## Finding the biaxial strain in the (100) plane at which Cd2HgF6 (Immm) reaches a target band gap

The task is to bring the band gap of Cd2HgF6 (Immm) to 1.91 eV, within 0.01 eV, by changing the biaxial strain in the (100) plane. Each run is an LDA calculation in VASP. The available settings are -2, -1, 0, +1 and +2 %. Runs at any other setting are not possible.

We begin with 0 % and obtain 1.81 eV. We are below the target. To find the direction, we also run at +2 %. This gives 1.72 eV. Fit a straight line to the last two points. It predicts the target at about -2.2 %. So we try -2 %, which gives 1.91 eV. This meets the target. The search is over after three runs.